This section determines the strain along [0001] under uniaxial stress at which the volume per atom of WN2 (P6_3/mmc) reaches 9.58 Å³, within 0.01 Å³. The question is answered by calculations with PBE in VASP. For this purpose, computations are limited to the values -2.4, -1.2, 0, +1.2 and +2.4 %.

At +2.4 %, the first run produces a value of 9.81 Å³. It is known that stretching a crystal usually gives it more volume. As the value at this stage is too high, the search proceeds to 0 %, which gives 9.69 Å³. According to a linear estimate from the last two runs, the target lies at about -2.2 %. The calculation is carried out at -2.4 %, the nearest available setting, and produces 9.58 Å³. The value falls within the accepted tolerance, which brings the search to an end after three runs.